**Finding the strain along [010] under uniaxial stress at which LiYAgP2 (Pmmm) reaches a target mean nearest-neighbour distance**

We seek the strain along [010] under uniaxial stress at which the mean nearest-neighbour distance of LiYAgP2 (Pmmm) reaches 2.5548 Å within 0.0010 Å, using calculations with vdW-DF-cx in SIESTA. Computations were restricted to -2, -1, 0, +1 and +2 %.

At 0 %, the first run yields 2.5410 Å.

This is too low, and one run does not show which way to go, so a second run is made at +2 %. It gives 2.5336 Å.

The step was in the wrong direction. A run at -1 %, on the opposite side, gives 2.5472 Å.

A linear estimate from the last two runs puts the target at about -2.7 %. The nearest setting available is -2 %, which gives 2.5547 Å.

This lies within tolerance, so the search stops after four runs.